Calculations with PET-OMat-S+D3(BJ) in UPET were used to establish the strain along [0001] under uniaxial stress at which ZnTe (wurtzite) attained a density of 5.742 g/cm³, with a tolerance of 0.005 g/cm³. The grid of settings comprised -3, -2, -1 and 0 % only.

Starting at −1 %, we obtained 5.709 g/cm³.

The value obtained so far was too low. Since stretching a crystal usually lowers its density, the next run used −2 %, which gave 5.741 g/cm³. This agreed with the target of 5.742 g/cm³ within the tolerance, and no more runs were needed after two runs.